The task here is to find the biaxial strain in its plane that brings the density of states near the Fermi level of VCl3 (single layer) to 1.01 states/eV per atom, with a tolerance of 0.02 states/eV per atom. The answer comes from calculations with PBE using FLEUR. Calculations are available only at the following settings: -1.2, 0, +1.2 and +2.4 %.

A first run at 0 % yields 0.89 states/eV per atom.

This lies below the target. To learn which way the value moves, we add a run at +2.4 %, and it gives 0.70 states/eV per atom.

If we draw a straight line through the last two results, it meets the target near -1.5 %. We run at -1.2 %, the closest setting available, and obtain 1.01 states/eV per atom.

This is within the tolerance of the target, so the search ends here.